Goal: a Fermi velocity of 2.4 ×10⁵ m/s, within 0.1 ×10⁵ m/s, among 9 crystals that contain bromine. One candidate per run, calculated with PBE in VASP. Each candidate's mean nearest-neighbour distance, as obtained in earlier calculations, is given here.

| candidate | mean nearest-neighbour distance (Å) |
|---|---|
| SbBrO2 (P4/mmm) | 2.149 |
| MgCuPBr (Pmm2) | 2.393 |
| NiAgAsBr (R3m) | 2.529 |
| MgCuPBr (P4/mmm) | 2.595 |
| MgCuAsBr (P4/mmm) | 2.639 |
| MgCuBiBr (P4/mmm) | 2.716 |
| Cu2SbBr (R-3m) | 2.715 |
| Zn2PBr (R-3m) | 2.602 |
| MgCuSbBr (P4/mmm) | 2.676 |

In earlier results on crystals that contain bromine, mean nearest-neighbour distances and Fermi velocities mostly rise together, a larger mean nearest-neighbour distance going with a higher Fermi velocity. The search relies on this.

Starting with MgCuPBr (P4/mmm), the result is 4.1 ×10⁵ m/s. Since the value is too high, the next candidate is MgCuPBr (Pmm2), whose mean nearest-neighbour distance is smaller (2.393 Å). Result: 4.1 ×10⁵ m/s. This is too high, so the next candidate has a smaller mean nearest-neighbour distance: SbBrO2, with 2.149 Å. It gives 2.4 ×10⁵ m/s. The search stops here, since this crystal matches 2.4 ×10⁵ m/s.